We seek the biaxial strain in the (0001) plane at which SiC3 (R3m) has a volume per atom of 7.95 Å³, within 0.02 Å³. The calculations use PBEsol in GPAW 26.7.0. Only the following settings can be computed: -0.75, 0, +0.75 and +1.5 %.

We start at 0 %. The result is 8.06 Å³. The value so far is too high. We know that stretching a crystal usually gives it more volume. The next setting is therefore -0.75 %. It gives 7.96 Å³. This matches the target of 7.95 Å³ within the tolerance. The search ends after two runs.